The question here is at which biaxial strain in the (010) plane the density of TiW (Cmmm) reaches 11.872 g/cm³, within 0.020 g/cm³. It is answered with PBE calculations in the unnamed code. Calculations for this entry are available only at 0, +1, +2 and +3 %.

The search begins at +3 %, where the result is 11.546 g/cm³. So far the result is too low. It is known that stretching a crystal usually lowers its density, so +1 % is the natural next step, and it gives 11.775 g/cm³. By a linear estimate from the last two runs, the target should lie near +0.2 %. Using the closest available setting, 0 %, gives 11.885 g/cm³. This result lies within the tolerance, and the search ends.